Calculations with r2SCAN in the unnamed plane-wave code were made to find at which strain along [110] under uniaxial stress the volume per atom of MgSe (rock salt) would come to 20.398 Å³, with a tolerance of 0.010 Å³. Only the settings -0.75, 0, +0.75 and +1.5 % were open to calculation.

A first run was made at 0 %. It gave 20.480 Å³. The value obtained so far was too high. Since stretching a crystal usually gives it more volume, the next run used -0.75 %, which gave 20.392 Å³. The result was therefore close enough to the target of 20.398 Å³, and no further runs were made. By interpolation between the runs, exactly 20.398 Å³ corresponded to about -0.699 %.